Searching among crystals of space group I-4m2 that contain phosphorus for a given band gap

The task is to find, among 9 crystals of space group I-4m2 that contain phosphorus, one whose band gap is 0.246 eV within 0.040 eV. Candidates are calculated one by one with LDA, using Quantum ESPRESSO. For the structures themselves, a prior relaxation with PBEsol was used.

The following table gives the mean atomic mass, known already, for all candidates.

<table>
<tr><th>candidate</th><th>mean atomic mass (u)</th></tr>
<tr><td>B3SbP2</td><td>36.0</td></tr>
<tr><td>GaIn4As4P</td><td>86.0</td></tr>
<tr><td>B3AsP2</td><td>28.2</td></tr>
<tr><td>In5AsP2N2</td><td>73.9</td></tr>
<tr><td>GaIn2AsP2</td><td>72.7</td></tr>
<tr><td>Al2In3P5</td><td>55.3</td></tr>
<tr><td>AlIn2AsP2</td><td>65.6</td></tr>
<tr><td>AlGa4As4P</td><td>63.7</td></tr>
<tr><td>Al5As3P2</td><td>42.2</td></tr>
</table>

In the search that follows, one guide is the trend seen earlier for crystals of space group I-4m2 that contain phosphorus: where the mean atomic mass is higher, the band gap is mostly smaller.

A first calculation, for In5AsP2N2, yields a band gap of 0.000 eV. The result lies below the target. The next candidate therefore has a lower mean atomic mass, namely AlGa4As4P at 63.7 u, and gives 0.763 eV. Drawing a straight line through the last two points, one expects the target at a mean atomic mass of roughly 70.6 u. The nearest remaining crystal is GaIn2AsP2, with 72.7 u, which yields 0.228 eV. With this result inside the tolerance, the search among the crystals stops here.